So we have 10 crystals of space group I4_1/amd to pick from. Target effective hole mass: 0.580 mₑ, tolerance 0.100 mₑ. Calculations are PBEsol in VASP 6.6.1, one crystal at a time. Earlier calculations gave the minimum direct gap for every candidate. The table lists them.

```
candidate  minimum direct gap (eV)
YTaO4                        4.364
HfTiSe4                      0.851
SiGeO4                       2.141
MgWO4                        4.364
AuF                          0.390
LiAlO2                       6.260
CaCu2O2                      1.367
AuCl                         1.435
AuBr                         1.651
TaBO4                        3.592
```

Earlier results for crystals of space group I4_1/amd show a pattern. Those with a larger minimum direct gap mostly have a larger effective hole mass. We use that to pick the next candidate.

1. The first run is HfTiSe4, and it gives 0.797 mₑ.
2. Above target. Next is AuF, whose minimum direct gap is smaller, at 0.390 eV. We get 0.509 mₑ.

That matches 0.580 mₑ. This is the one. It took two runs.